## The mean nearest-neighbour distance of WN (wurtzite) as a function of biaxial strain in the (0001) plane

At which biaxial strain in the (0001) plane does the mean nearest-neighbour distance of WN (wurtzite) come to 1.9702 Å, to within 0.0008 Å? This question is addressed through PET-OMAD-S calculations carried out in UPET. Calculations can be carried out only at the following settings: 0, +1.5, +3 and +4.5 %.

The initial run was made at +1.5 % and produced 1.9747 Å. As the value is too high and the direction of the dependence is not yet known, a second run followed at +4.5 %, with the result 1.9669 Å. A linear estimate from the last two results places the target at about +3.2 %. The run was made at +3 %, the closest setting available, and yielded 1.9699 Å. This value agrees with the target of 1.9702 Å within the tolerance, and the search ends here.